# The biaxial strain in the (010) plane at which NbPt4W6Mo (Pm) reaches the wanted mean nearest-neighbour distance

In this part we want to find the biaxial strain in the (010) plane at which the mean nearest-neighbour distance of NbPt4W6Mo (Pm) reaches 2.674 Å, within 0.002 Å. To answer this we ran calculations with SevenNet-l3i5 in SevenNet 0.13.0. The calculations could be done at -1, 0, +1 and +2 % only.

At 0 %, the result is 2.693 Å.

Our current value is too high. From physics we expect that stretching a crystal usually moves its atoms apart. Following that, we chose -1 %, and it gave 2.675 Å. We stopped here, since this result is within the tolerance. In total the search took two runs.